We have 8 crystals that contain copper to choose from. We want one with a formation energy of 0.15 eV/atom, give or take 0.03 eV/atom. Each candidate is calculated in turn with PBE in GPAW.

The table below gives the known mean atomic mass of each candidate.

| candidate | mean atomic mass (u) |
|---|---|
| Cu3Bi2 (P-3m1) | 121.7 |
| Co2NiCu3 (P4/mmm) | 61.2 |
| NiCu2Ir (P3m1) | 94.5 |
| CuGeO2 (P4/nmm) | 42.0 |
| Cu3SbP2Cl2 (Fmm2) | 55.7 |
| TiCu2Mo (Pmn2_1) | 67.7 |
| Al4CuIr (P4/mmm) | 60.6 |
| Cu2GeO2 (C2/c) | 46.3 |

Earlier results for crystals that contain copper link the two properties: a higher mean atomic mass mostly comes with a higher formation energy. This holds for crystals that contain copper, and we use it to guide the choice. We start with Cu3SbP2Cl2. The result is -0.11 eV/atom. Too low. The next candidate should have a higher mean atomic mass. We choose TiCu2Mo, whose mean atomic mass is 67.7 u, and get 0.16 eV/atom. This is the crystal we were looking for.